# Searching crystals that contain antimony for a wanted minimum direct gap

Which of 14 crystals that contain antimony has a minimum direct gap of 1.02 eV, within 0.05 eV? To find out, we calculate the minimum direct gap with HSE06 in VASP, one candidate at a time. The structures themselves come from an earlier relaxation with r2SCAN, not from the method used for the properties. We do not need to calculate the mean atomic mass, because it is already known for all candidates, and the table lists it.

| candidate | mean atomic mass (u) |
|---|---|
| In3CuSb2S2 (P-4m2) | 89.46 |
| Al2GaInSb4 (Cm) | 90.69 |
| LiZnSb (P6_3mc) | 64.69 |
| Ge2Sb2Se5 (Cm) | 87.07 |
| Al3SbP2 (P3m1) | 44.11 |
| Ga3Sb2As (I-4m2) | 87.94 |
| ZnSiSbAs (I2_12_12_1) | 72.54 |
| B3SbAsP (Imm2) | 43.35 |
| GaIn4Sb4As (Cm) | 109.10 |
| AlGa2Sb3 (P3m1) | 88.62 |
| TaSbO5 (P2/m) | 54.67 |
| Al2GaInSb4 (P3m1) | 90.69 |
| Ba2AgSb (Heusler) | 126.07 |
| AlIn2Sb3 (P3m1) | 103.65 |

Our choice was guided by earlier results for crystals that contain antimony, which show that those with a higher mean atomic mass mostly have a smaller minimum direct gap. We begin the search with Ga3Sb2As and obtain a minimum direct gap of 0.74 eV. That is too low. The next candidate should have a lower mean atomic mass, so we choose ZnSiSbAs, with 72.54 u, and obtain 1.05 eV. So this is the crystal that was sought, and the search ends at this point.